Our question is this: which biaxial strain in the (110) plane brings the volume per atom of Si5GeN8 (I-4) to 10.193 Å³, to within 0.020 Å³? To find out, we run calculations with PBE in VASP 6.6.1. We can only run the calculations at the following settings: 0, +1, +2 and +3 %. Values in between are not available.

At 0 %, the first calculation gives 10.046 Å³. The value so far is too low. Since stretching a crystal usually gives it more volume, the next run uses +2 %, and it gives 10.338 Å³.

Following a straight line through the last two runs, the target should be at about +1.0 %. So we try +1 %, the nearest available setting, and get 10.191 Å³. This falls within the tolerance, so the search is finished.

Below you will find all of the runs above, listed in the order in which they were done.

\begin{tabular}{lr}
\hline
strain (\%) & volume per atom (Å³) \\
\hline
0 & 10.046 \\
2 & 10.338 \\
1 & 10.191 \\
\hline
\end{tabular}